**Setting pressure to reach a given linear thermal expansion coefficient at 300 K in MgTiO3 (R-3)**

The pressure giving MgTiO3 (R-3) a linear thermal expansion coefficient at 300 K of 8.7 ×10⁻⁶/K (within 0.1 ×10⁻⁶/K) is sought. Each run uses PET-OMAD-S in UPET 0.3.1. Runs are available only at 0, 2.5, 5 and 7.5 GPa.

Run 1, at 5 GPa: 7.5 ×10⁻⁶/K. Value too low. Probe at 0 GPa to find the direction: 8.7 ×10⁻⁶/K. The result is close enough to 8.7 ×10⁻⁶/K. Search ends.